At which share of Zn replaced by Cd does BaZnSeO (Pm) have a formation energy of -1.7411 eV/atom, within 0.0060 eV/atom? To find out, we run r2SCAN calculations in the unnamed code at several settings. Here the available settings are 0, 50, 75 and 100 %, and results exist for no others.

At 0 %, the first run gives a value of -1.8679 eV/atom.

We started at one end of the available settings, and the value there is too low. Only the settings on the opposite side can help, so the next run uses 75 % and yields -1.7653 eV/atom.

Drawing a straight line through the last two results, we expect the target near 93 %. We therefore run at 100 %, the closest available setting, and obtain -1.7400 eV/atom.

Since this lies within the tolerance of the target value, we stop here, having made three runs in total.